One candidate at a time, the density of states near the Fermi level of 9 crystals of three elements is calculated with PBE+SOC in GPAW until one comes to 0.49 states/eV per atom within 0.03 states/eV per atom. The geometries used were relaxed with r2SCAN in advance. The candidates are listed below with their mean atomic mass, which is already known.

```
candidate  structure  mean atomic mass (u)
Li6TeC         P-6m2                    23
TiNbGe2         Cmmm                    72
Pd6Si2Ge       P-62m                    85
Li6SeC         P-6m2                    17
Ta2WMo3         Amm2                   139
Nb6AuPt         Pm-3                   119
HfPtSi2       Pmc2_1                   107
MgAlMo4         C2/m                    73
GeSn4C          P3m1                    93
```

In crystals of three elements, as earlier results show, a higher density of states near the Fermi level mostly accompanies a higher mean atomic mass. The search uses this as a guide.

1. The first candidate is GeSn4C, with a density of states near the Fermi level of 0.32 states/eV per atom.
2. That is too low. The next candidate has a higher mean atomic mass: HfPtSi2 (107 u), which gives 0.49 states/eV per atom.

The result is close enough to the target, and the search among crystals stops here.